Here we search 13 films with (11-20) faces for one with an ionisation energy of 5.54 eV, with a tolerance of 0.08 eV. Each step is an LDA calculation in VASP for a single candidate.

From earlier calculations, we already know the mean nearest-neighbour distance of each candidate. They are listed here.

```
candidate	crystal structure	film	mean nearest-neighbour distance (Å)
MgZn3O4(11-20)	P3m1	4.8 Å	1.880
AlInO3(11-20)	R3c	5.1 Å	1.897
Cs2ICl(11-20)	R-3m	10.0 Å	3.376
Ga3As2N(11-20)	P3m1	5.6 Å	2.159
GaAlP2(11-20)	P3m1	9.6 Å	2.316
GaInAsN(11-20)	R3m	7.1 Å	2.132
GaInBiAs(11-20)	P3m1	8.7 Å	2.531
ScAlO3(11-20)	R-3	7.5 Å	1.874
CdPbTeSe(11-20)	R3m	6.4 Å	2.719
LiAsO3(11-20)	R-3	4.8 Å	1.753
ZnS(11-20)	R3m	5.6 Å	2.242
LiZnSb(11-20)	P6_3mc	4.3 Å	2.582
ZnTe(11-20)	wurtzite	8.5 Å	2.554
```

For films with (11-20) faces, earlier results suggest that a larger mean nearest-neighbour distance usually goes with a lower ionisation energy. This helps us decide which candidate to try.

The first candidate is GaAlP2(11-20), and its ionisation energy comes out as 5.77 eV.

To bring the value down toward the target, we try ZnTe(11-20), with a larger mean nearest-neighbour distance of 2.554 Å. The result is 5.51 eV.

After two runs, we have our answer: ZnTe(11-20), with 5.51 eV, meets the target of 5.54 eV.